## The biaxial strain in the (0001) plane that brings MoSeS (P-6m2) to the wanted density

At what biaxial strain in the (0001) plane does MoSeS (P-6m2) reach a density of 6.203 g/cm³, to within 0.010 g/cm³? I run LDA calculations in CP2K to answer that. I can run the calculations at -0.75, 0, +0.75 and +1.5 % and at no other settings.

The first run, at 0 %, gives 6.280 g/cm³.

At this point the result is too high, and stretching a crystal usually lowers its density. That points to +1.5 %, and the run there gives 6.137 g/cm³.

A straight line through the last two results points to about +0.81 %. I run +0.75 %, the closest setting available, and it gives 6.208 g/cm³.

That is within the tolerance, and the search stops here.